The aim is to find the strain along [010] under uniaxial stress at which the band gap of WMoO6 (Cmm2) equals 1.193 eV to within 0.010 eV. Calculations were performed with PBEsol in SIESTA 5.4.2. All crystal structures were relaxed beforehand with PBE. The computed settings are restricted to 0, +0.5, +1 and +1.5 %.

The first run, at 0 %, gives 1.002 eV. An end setting was used first and its value is too low. Only one side is left to search, and +0.5 % comes next, with 1.065 eV. From a straight line through the previous two runs, the target is expected at about +1.52 %. The next run was therefore made at +1.5 % and gives 1.196 eV. This is within the tolerance, and the search ends after three runs.